At which biaxial strain in the (100) plane does the in-plane stress of ZnAgPt2 (Pmmm) reach -3.38 GPa, within 0.50 GPa? Calculations with r2SCAN in the unnamed code answer this question. Only the following settings are available for the runs: -2, -1, +1 and +2 %.

At -1 %, the first run gives -2.47 GPa. So far the value is too high. Since more stretching needs more tensile stress, the next setting lies on the side that corrects this, and -2 % gives -5.00 GPa. Although -3.38 GPa lies between the results for -2 % and -1 %, two neighbouring settings, neither is within the tolerance, and the search stops without a match. The nearer is -1 %, giving -2.47 GPa. Linear interpolation between them reaches the target at about -1.4 %.